For ZnCdSe2 (R3m), the aim is a minimum direct gap of 2.13 eV, within 0.05 eV, and the thickness of a film with (11-20) faces needed for it is sought through calculations with HSE06@PBE in GPAW 26.7.0. Structural relaxation preceded these calculations and was done with PBE. Runs could be performed at 4.2, 8.4, 12.6 and 16.8 Å and at no other settings.

The search begins at 4.2 Å, which gives 2.95 eV.

With the first run placed at the extreme end of the range and its result too high, the search could only move in one direction. 12.6 Å was therefore tried next, giving 2.10 eV.

The result falls within the tolerance, which concluded the search.